Which of the crystals of three elements comes closest to a target effective hole mass?

We look for a crystal with an effective hole mass of 1.3 mₑ, give or take 0.1 mₑ, among 11 crystals of three elements. The calculations use LDA in FLEUR and are done for one candidate at a time. These calculations start from structures that had already been relaxed with PBE+D3(BJ). Before the search, we gather the band gap of each candidate from earlier calculations into a table.

| candidate | structure | band gap (eV) |
|---|---|---|
| Mg2IBr3 | P3m1 | 2.7 |
| SnPbI4 | P2/m | 1.7 |
| Mo2SeS3 | P3m1 | 0.6 |
| YAlO3 | P3m1 | 2.8 |
| MoTeSe | P6_3mc | 0.5 |
| Hf2SeS3 | P3m1 | 0.3 |
| In4SeS3 | P3m1 | 0.4 |
| ZnSiN2 | R3m | 0.8 |
| LaAlTe3 | P3m1 | 0.5 |
| Sn3SeS5 | P3m1 | 0.6 |
| Pt2SnS6 | P-31m | 0.8 |

Among crystals of three elements, a larger band gap mostly goes with a larger effective hole mass, according to earlier results. This helps us choose the next candidate. A calculation for Pt2SnS6 comes first and yields 0.7 mₑ. We are below the target, so we move to Mg2IBr3, with a larger band gap of 2.7 eV. Its result is 0.6 mₑ. The value for Mg2IBr3 is further from the target than before. This shows that the band gap alone does not fix the result, and the search continues. Since the value is too low, we look for a larger band gap. YAlO3, at 2.8 eV, gives 1.3 mₑ. This is the crystal we were looking for, so the search ends after three runs.